## Matching a target substitution energy among point defects in crystals that contain germanium

To find which of 13 point defects in crystals that contain germanium came to a substitution energy of 4.57 eV, within 0.20 eV, candidates were calculated singly in UPET with PET-MAD-S 1.6.

The change in volume per atom of each candidate, known from earlier calculations, was as follows.

| candidate | crystal structure | defect | change in volume (%) |
|---|---|---|---|
| Co4SiGe3 | R3 | Bi-doped, cell of 32 atoms | 4.9 |
| Si4GeC | Cm | B-doped, cell of 36 atoms | 1.0 |
| SiGe3 | Cm | Bi-doped, cell of 36 atoms | 2.3 |
| SiGe2C3 | Cm | Sb-doped, cell of 36 atoms | 1.8 |
| ThGeSe | I4/mmm | In-doped, cell of 30 atoms | 0.9 |
| Si3Ge5 | R3m | B-doped, cell of 32 atoms | −2.6 |
| Si3Ge | P-4m2 | In-doped, cell of 32 atoms | 1.7 |
| CaBe2Ge2 | P4/nmm | In-doped, cell of 30 atoms | 1.5 |
| WSiGe | I4mm | Sb-doped, cell of 27 atoms | 2.0 |
| Si4Ge5Sn | I-4m2 | Ga-doped, cell of 30 atoms | 0.4 |
| Ti4Si3Ge | Fmmm | Zr-doped, cell of 32 atoms | 1.5 |
| Si3Ge3SnC | Pmm2 | Ga-doped, cell of 32 atoms | −1.9 |
| TaSiGe | P3_212 | Sn-doped, cell of 27 atoms | 3.1 |

The choice of candidates followed earlier results for point defects in crystals that contain germanium, in which a larger change in volume per atom mostly came with a higher substitution energy.

The calculation for Sb-doped SiGe2C3, the starting candidate, gave 1.92 eV.

Too low. The search moved to a larger change in volume per atom and chose Sn-doped TaSiGe, at 3.1 %, which gave 4.52 eV.

As this crystal met the target of 4.57 eV, it was taken as the result of the search.